The question for KNiF3 (cubic perovskite) is at which share of Ni replaced by Mg its density reaches 3.292 g/cm³, within 0.040 g/cm³. We answer it with PET-OMat-S+D3(BJ) calculations in UPET. We can run the calculations at 0, 25, 50, 75 and 100 % and at no other settings.

First up is 0 %, giving 3.902 g/cm³. Too high at the very first setting, which was already at the edge of the range. So the search can only continue on one side, and 50 % is the next stop. It returns 3.499 g/cm³. A straight line through the last two runs reaches the target at about 76 %. The nearest available setting is 75 %, which gives 3.295 g/cm³. Close enough to the target of 3.292 g/cm³, so we are done after three runs.

All of the runs mentioned so far are summarised below, in the sequence in which they were made.

```
share replaced (%)  density (g/cm³)
0                             3.902
50                            3.499
75                            3.295
```